Finding the pressure that gives B2PN (P-6m2) a chosen maximum zone-centre phonon frequency without LO shift

Below, the pressure is varied for B2PN (P-6m2) until its maximum zone-centre phonon frequency without LO shift lies within 0.9 cm⁻¹ of 1381.0 cm⁻¹. The calculations were done in tblite with GFN1-xTB. Keep in mind that runs exist for 0, 1, 2 and 3 GPa only.

The first run, at 0 GPa, gives 1363.1 cm⁻¹. The first run was made at an extreme setting, and the result was below the target. Only one side of the range is left to try. With 2 GPa the value is 1375.4 cm⁻¹.

A straight line through the two latest points meets the target at roughly 2.9 GPa, so the next run is at the nearest available setting, 3 GPa. It yields 1381.0 cm⁻¹. This meets the target within the tolerance. In total the search took three runs.